We wish to determine the biaxial strain in the (001) plane that brings the volume per atom of AlIn2SbP2 (I-4m2) to 27.20 Å³, to within 0.03 Å³. The calculations are made in VASP 6.6.1 with PBE. Only the settings -0.75, 0, +0.75 and +1.5 % are available for the calculations.

Our starting point is −0.75 %, which gives 27.02 Å³. Our result is too low, and we use what is known to decide the next step. As stretching a crystal usually gives it more volume, the appropriate setting is +0.75 %. With it we obtain 27.39 Å³. A straight line through the last two results reaches the target at about −0.02 %. The nearest available setting is 0 %, which gives 27.22 Å³. This is within the tolerance of the target, so the search ends here after three runs.